One candidate at a time, PET-OMAD-S calculations in UPET give the Grüneisen parameter of 11 elemental crystals, until one reaches 0.8 within 0.1. The candidates and their bulk moduli, as found in earlier calculations, are these:

| candidate | structure | bulk modulus (GPa) |
|---|---|---|
| In | Cmce | 39 |
| Cr | bcc | 247 |
| Pd | R-3m | 197 |
| Ru | hcp | 326 |
| Ir | fcc | 386 |
| P | R-3m | 71 |
| Te | P3_121 | 33 |
| Si | Cmcm | 78 |
| Rh | fcc | 275 |
| Ag | fcc | 113 |
| Li | bcc | 13 |

The choice of candidate follows a pattern seen earlier for elemental crystals. Where the bulk modulus is higher, the Grüneisen parameter is mostly larger as well.

We begin with Ag. Its Grüneisen parameter comes out as 2.4. To lower the result, we choose Li, whose bulk modulus of 13 GPa is lower. The calculation gives 0.8. This result lies within the tolerance, which identifies the crystal being searched for.